The aim is to find, among 11 crystals of space group P4/mmm that contain oxygen, one whose maximum zone-centre phonon frequency without LO shift is 1142.9 cm⁻¹ within 10.0 cm⁻¹. Candidates are done one at a time, with SevenNet-l3i5 in SevenNet. The table below gives the mean nearest-neighbour distance of each candidate, taken from earlier calculations.

\begin{tabular}{lr}
\hline
candidate & mean nearest-neighbour distance (Å) \\
\hline
Ba2HfMnO6 & 2.187 \\
Zr3GeO8 & 2.189 \\
LaAl2BiO6 & 2.059 \\
Ba3HfTi2O9 & 2.189 \\
Cs2TaNbO6 & 2.244 \\
SrAl2SnO6 & 2.025 \\
CsLaP2O7 & 1.912 \\
SrHfTi2O6 & 2.067 \\
Nd2VCrO6 & 2.111 \\
BaSrTa2O6 & 2.211 \\
Ba2SrNb3O9 & 2.229 \\
\hline
\end{tabular}

The candidates are crystals of space group P4/mmm that contain oxygen. In earlier results for such crystals, a larger mean nearest-neighbour distance mostly went with a lower maximum zone-centre phonon frequency without LO shift. This rule guides the search.

1. The first candidate is Ba2HfMnO6. Its maximum zone-centre phonon frequency without LO shift comes out at 667.3 cm⁻¹.
2. Since this falls short of the target, the search moves to a smaller mean nearest-neighbour distance. CsLaP2O7 has 1.912 Å and gives 1139.9 cm⁻¹.

This crystal matches the target. The search ends after two runs.